LuNbSiGeO8 (I-4m2): reaching a target mean nearest-neighbour distance by varying the pressure

Our aim is a mean nearest-neighbour distance of 1.7665 Å for LuNbSiGeO8 (I-4m2), within 0.0010 Å, by choosing the pressure. We find the right setting through PBE calculations done with VASP. The settings open to us are limited to 0, 2, 4 and 8 GPa, so only these can be considered.

A first run at 0 GPa gives a value of 1.7767 Å. The result is too high. Physics helps with the next choice here: pressure usually brings the atoms closer together. Following this, we move to 4 GPa, which gives 1.7662 Å. That lies close enough to the target of 1.7665 Å, and the search is complete after two runs.